The formation energy of 8 crystals that contain zinc is not yet known. One with -1.273 eV/atom, within 0.060 eV/atom, is wanted. They are calculated one at a time with PBE in SIESTA.

Earlier calculations give the volume per atom for each candidate. They are listed below.

\begin{tabular}{lrr}
\hline
candidate & structure & volume per atom (Å³) \\
\hline
Na6ZnSb2 & C2/m & 28.6 \\
MgZn5Hg2Te8 & P3m1 & 32.6 \\
CaZn2As2 & P-3m1 & 21.2 \\
MgSc4ZnN4F4 & F-43m & 13.4 \\
Zn2Cd2SO3 & P4/mmm & 13.6 \\
Na2TaZnO4 & P-6m2 & 14.3 \\
LiYZn6P5 & I4mm & 18.4 \\
ZnO & P4\_2/mmc & 12.2 \\
\hline
\end{tabular}

Earlier results on crystals that contain zinc give a trend. Where the volume per atom is larger, the formation energy is mostly higher. The choice of candidate follows it.

The first calculation, for Na6ZnSb2, gives -0.264 eV/atom. The value is too high. So the next pick is LiYZn6P5, whose volume per atom is smaller, at 18.4 Å³. It gives -0.287 eV/atom. That is too high. The next candidate has a smaller volume per atom. It is ZnO, at 12.2 Å³, and it gives -1.282 eV/atom. This crystal is the one sought. No further candidates need checking.